### Which biaxial strain in the (001) plane gives TaNb3S8 (P2/m) the wanted in-plane stress

The question was at which biaxial strain in the (001) plane the in-plane stress of TaNb3S8 (P2/m) reached 1.99 GPa, within 0.40 GPa. We answered it with PBE+D3(BJ) calculations in VASP 6.6.1. The answer had to come from runs at -2, -1, +1 and +2 %. Those were the only settings allowed.

At -2 %, the first run gave -4.20 GPa. The current value was too low. The next step followed from the fact that more stretching needs more tensile stress. We chose -1 %. It gave -2.02 GPa.

A linear estimate put the target at about +0.8 %. The next run used +1 %, the nearest setting. Result: 1.85 GPa. The target was 1.99 GPa, and this result fell within the tolerance. The search ended.